### Adjustment of biaxial strain in the (010) plane to obtain a prescribed density for ScAl2GaN4 (Cm)

For ScAl2GaN4 (Cm), the biaxial strain in the (010) plane is varied until the density comes within 0.01 g/cm³ of 3.84 g/cm³, with each setting calculated in VASP at the PBE level. Runs are restricted to the settings 0, +0.8, +1.6 and +2.4 %.

The search is started at 0 %, where 3.92 g/cm³ is found.

So far the result is too high. It is known that stretching a crystal usually lowers its density. The search is therefore moved to +0.8 %, and 3.88 g/cm³ is obtained.

From a linear estimate based on the last two results, the target is expected near +1.60 %. The closest setting that can be used is +1.6 %, where 3.84 g/cm³ is obtained.

The search therefore ends, the target of 3.84 g/cm³ having been reached within the tolerance after three runs.

All runs described above are listed in the table below in the order in which they were carried out.

```
strain (%)  density (g/cm³)
0                      3.92
0.8                    3.88
1.6                    3.84
```